**Which of the films that contain silicon has the wanted work function**

Which of 13 films that contain silicon has a work function of 2.81 eV, within 0.07 eV? We calculate the work function one candidate at a time with r2SCAN in the unnamed code.

Earlier calculations provide the following values of mean nearest-neighbour distance for the candidates.

<table>
<tr><th>candidate</th><th>crystal structure</th><th>film</th><th>mean nearest-neighbour distance (Å)</th></tr>
<tr><td>Ni2Pd4Si3(010)</td><td>Amm2</td><td>21.2 Å</td><td>2.353</td></tr>
<tr><td>TiNbSiGe(010)</td><td>Cm</td><td>7.2 Å</td><td>2.582</td></tr>
<tr><td>Co2CuAuSi4(010)</td><td>–</td><td>11 Å, Au at the surface</td><td>2.297</td></tr>
<tr><td>TaW2Si6(100)</td><td>C2/m</td><td>4.0 Å</td><td>2.418</td></tr>
<tr><td>CuSiAsS(11-20)</td><td>R3m</td><td>5.6 Å</td><td>2.212</td></tr>
<tr><td>LaSi(010)</td><td>Pnma</td><td>7.9 Å</td><td>2.757</td></tr>
<tr><td>ThPt2Si2(100)</td><td>P4/nmm</td><td>6.4 Å</td><td>2.554</td></tr>
<tr><td>SrSi2(001)</td><td>P4_132</td><td>4.9 Å</td><td>2.610</td></tr>
<tr><td>TiNiSi4(11-20)</td><td>R-3m</td><td>9.1 Å</td><td>2.327</td></tr>
<tr><td>BaPdSiGe2(100)</td><td>I4mm</td><td>4.5 Å</td><td>2.654</td></tr>
<tr><td>TiSiGe(010)</td><td>Fdd2</td><td>4.3 Å</td><td>2.478</td></tr>
<tr><td>Ti2MoSi6(001)</td><td>C222</td><td>6.5 Å</td><td>2.554</td></tr>
<tr><td>SnGeSiC(11-20)</td><td>R3m</td><td>5.7 Å</td><td>2.046</td></tr>
</table>

For films that contain silicon, those with a larger mean nearest-neighbour distance mostly have a smaller work function. We use this to choose the next candidate. The search begins with TaW2Si6(100). The result is 4.67 eV. Since the result is too high, the next candidate has a larger mean nearest-neighbour distance: LaSi(010), at 2.757 Å, giving 2.78 eV. That matches 2.81 eV. The search ends after two runs.